## Finding the right biaxial strain in the (001) plane for a chosen mean nearest-neighbour distance in In2BP3 (I-4m2)

At which biaxial strain in the (001) plane does the mean nearest-neighbour distance of In2BP3 (I-4m2) reach 2.2908 Å, to within 0.0020 Å? Calculations with PBEsol in VASP 6.6.1 can answer that. The search is confined to -3.6, -2.4, -1.2 and 0 %, as these are the only settings at which runs can be made.

The search opens at 0 %, with a result of 2.3021 Å. The result so far is too high, and physics points the way: stretching a crystal usually moves its atoms apart. Moving accordingly to -2.4 % gives 2.2797 Å.

Drawing a straight line through the last two results points to roughly -1.2 %. The closest setting on offer, -1.2 %, yields 2.2910 Å. Close enough: the search is complete.